# Finding the biaxial strain in its plane that gives NiPS3 (single layer) a set mean nearest-neighbour distance

Search over biaxial strain in its plane for NiPS3 (single layer): the mean nearest-neighbour distance should come to 2.120 Å within 0.002 Å. Calculations: PET-OMAD-S, UPET 0.3.1. Only the settings 0, +1.5, +3 and +4.5 % are open for runs.

First run at +4.5 %: 2.147 Å. Current value: too high. It is known that stretching a crystal usually moves its atoms apart. This points to +3 % as the next setting, and it gives 2.134 Å. From a linear estimate, the target lies at about +1.4 %. Running the nearest setting, +1.5 %: 2.120 Å. This meets the target within the tolerance, and no further runs are needed.